This entry searches 12 crystals that contain gallium for one whose band gap is 0.711 eV to within 0.090 eV. Candidates are calculated one after another with HSE06, using VASP 6.6.1. Earlier calculations have already provided the formation energy of every candidate, summarised in the table that follows.

```
candidate,formation energy (eV/atom)
Y3Sc2GaN6 (C2/m),-1.56
AlGaCu2O4 (P2/m),-1.83
LiGaHg2Te4 (I-4),-0.51
LaGaAu2O4 (C2/m),-1.63
GaAlSb2 (I-42d),-0.26
KGaTe2 (I-42d),-0.79
GaIn3As4 (Pm-3m),-0.06
Al2Ga4As3P3 (P3m1),-0.53
SrAlGaSe4 (P4/nbm),-1.32
KMg2GaS4 (I-42m),-1.27
AlGaAg2Se4 (I-4),-0.68
GaInHgTe4 (I-4),-0.41
```

Earlier results for crystals that contain gallium show that those with a higher formation energy mostly have a smaller band gap, and this guides the choice of candidates.

First to be calculated is KGaTe2, which comes out at 2.183 eV.

The value is too high, which points to a higher formation energy. The next choice, GaIn3As4 at -0.06 eV/atom, yields 0.000 eV.

A straight line through the last two results puts the target at a formation energy of about -0.30 eV/atom. Of the candidates left, GaAlSb2 comes nearest, at -0.26 eV/atom, and gives 1.400 eV.

The search ends here without a match. Taken together, the results so far and the rule that guided the search place the formation energy of the wanted crystal between -0.26 eV/atom and -0.06 eV/atom, yet none of the untried candidates falls in that range. The closest value found was that of GaAlSb2, at 1.400 eV.